# Tuning SnS2 (CdI2 type) to a wanted minimum direct gap by varying the biaxial strain in the (0001) plane

To find the biaxial strain in the (0001) plane that brings the minimum direct gap of SnS2 (CdI2 type) to 1.77 eV (within 0.02 eV), I ran a series of PBE+D3(BJ) calculations with Quantum ESPRESSO. For this one, runs can be done at -1, -0.5, 0, +0.5 and +1 % and nowhere in between.

A first calculation at 0 % comes out at 1.64 eV. This falls short of the target. To find out which way to move, the next run is at -1 %, and it comes out at 1.86 eV. The linear estimate through the last two runs is about -0.59 %. Running the nearest setting, -0.5 %, gives 1.77 eV. That is within the tolerance, so the search stops here.